Runs with HF in the unnamed code are used to find the volume per atom at which AlN (zinc blende) reaches a pressure of -13 GPa. A deviation of up to 1 GPa is accepted. Calculations are available only at 10.001, 10.417, 10.43, 10.626 and 11.042 Å³.

The first run is at 10.626 Å³. It gives -6 GPa.

A result that is too high calls for a change of setting. The change is chosen because a smaller volume means a higher pressure. 11.042 Å³ is taken next. It yields -13 GPa.

The target of -13 GPa is reached within the tolerance. The search ends after two runs.